For Ca3SnO (Pm-3m), I determine with PBE0 calculations in VASP the share of Sn replaced by Si at which the band gap comes to 1.053 eV within 0.005 eV. The structures used here had been relaxed beforehand with r2SCAN, a different method. For this question I was limited to 0, 25, 50, 75 and 100 %.

The initial run at 25 % gives a value of 1.001 eV. This is too low, and a single run does not show which direction to take, so I run a second calculation at 0 %. It gives 0.980 eV. Since the last step went the wrong way, I run at 50 % on the other side and find 1.002 eV. Since the previous step went the right way but not far enough, the next run is at 75 %. The result is 1.052 eV. The result agrees with 1.053 eV within the tolerance, which concluded the search. In total I made four runs.